## Target surface energy: a search over films with (11-20) faces

We search 16 films with (11-20) faces for a surface energy of 0.810 J/m², within 0.080 J/m². Each candidate is calculated in turn with PET-MAD-S 1.6 in UPET.

Earlier calculations give the mean nearest-neighbour distance for each candidate. These values are listed below.

| candidate | crystal structure | film | mean nearest-neighbour distance (Å) |
|---|---|---|---|
| BeGeAs2(11-20) | P3m1 | 5.7 Å | 2.2648 |
| BaSrI2F2(11-20) | R-3m | 8.5 Å | 2.8538 |
| Al2CuSiN4(11-20) | P-6m2 | 7.9 Å | 1.8105 |
| ZnPbS2(11-20) | R3m | 5.8 Å | 2.4012 |
| MoP(11-20) | WC type | 4.8 Å | 2.3839 |
| Ga5As2P3(11-20) | R3m | 7.9 Å | 2.3563 |
| ZnS(11-20) | R3m | 5.8 Å | 2.2681 |
| Ga2In2SbAs3(11-20) | R3m | 4.2 Å | 2.5098 |
| B3SbAsP(11-20) | P3m1 | 3.4 Å | 1.9548 |
| Mg2TeS(11-20) | P3m1 | 8.6 Å | 2.5231 |
| TiTaCN(11-20) | R3m | 4.6 Å | 2.1046 |
| SiC2(11-20) | P3m1 | 5.9 Å | 1.6091 |
| Ga2AsP(11-20) | P3m1 | 7.8 Å | 2.3538 |
| AlGaSbP(11-20) | R3m | 6.1 Å | 2.4186 |
| InCuSeS(11-20) | P3m1 | 4.0 Å | 2.3650 |
| Pb2SeS(11-20) | R-3m | 8.5 Å | 2.7675 |

For films with (11-20) faces, a larger mean nearest-neighbour distance mostly goes with a lower surface energy. The choice of candidate follows this. AlGaSbP(11-20) is calculated first. The surface energy is 0.703 J/m². To bring the value up, a crystal with a smaller mean nearest-neighbour distance is chosen. This is InCuSeS(11-20) (2.3650 Å), which gives 0.300 J/m². InCuSeS(11-20) did not follow the expected trend. Its result moved away from the target, so the mean nearest-neighbour distance does not explain everything. The search continues. To bring the value up, a crystal with a smaller mean nearest-neighbour distance is chosen. This is BeGeAs2(11-20) (2.2648 Å), which gives 0.776 J/m². This crystal is the one that was looked for.